## Screening crystals that contain aluminium by band gap

This search goes through 9 crystals that contain aluminium one at a time, calculating the band gap with AM05 in VASP, until one reaches 6.106 eV within 0.100 eV. Each candidate's mean atomic mass, already known, is given below.

| candidate | structure | mean atomic mass (u) |
|---|---|---|
| Y2AlIn3N6 | Cm | 52.8 |
| YAlInN3 | P3m1 | 45.5 |
| Al2InAs3 | I-4m2 | 65.6 |
| Na2AlGaS4 | I-4 | 33.9 |
| Al2SbP | R3m | 51.7 |
| Al2Cu | I4/mcm | 39.2 |
| ScAlN2 | P3m1 | 25.0 |
| AlRu2Ge | P4/mmm | 75.4 |
| Al2O3 | R-3c | 20.4 |

Going by earlier results for crystals that contain aluminium, candidates with a higher mean atomic mass should mostly have a smaller band gap, so the choice is made on that basis. We began with Al2InAs3, which gives 1.018 eV. Below the target, hence a lower mean atomic mass: Al2O3, with 20.4 u, gives 6.129 eV. That identifies the crystal sought, and no further candidates are needed.